Question: at which share of Mo replaced by Nb does the density of PtMo3 (Pm-3n) reach 11.415 g/cm³, within 0.080 g/cm³? Calculations with r2SCAN in VASP answer it. Only the settings 0, 16.7, 50, 83.3 and 100 % are available for runs.

First run: 16.7 %, giving 12.640 g/cm³. The result exceeds the target. A second run, at 0 %, shows the direction and gives 12.915 g/cm³. The last two runs give a linear estimate of about 91 %. At 83.3 %, the nearest available setting, the result is 11.629 g/cm³. By a straight line through the last two points, the target lies at about 97 %. 100 % is nearest and gives 11.399 g/cm³. That is within the tolerance. The search stops here, after four runs.